The aim of this search is the strain along [001] under uniaxial stress that brings the volume per atom of Mn2CoPd (P4/mmm) to 13.458 Å³ within 0.005 Å³. All runs use SevenNet-l3i5 in SevenNet. I have set up calculations at -2, -1, 0, +1 and +2 % only. Settings between these values are not possible.

I started at 0 %, which gives 13.494 Å³.

The value so far was too high. Since stretching a crystal usually gives it more volume, I moved to -2 %, on the side this points to, and obtained 13.455 Å³.

This meets the target within the tolerance, so I concluded the search after two runs.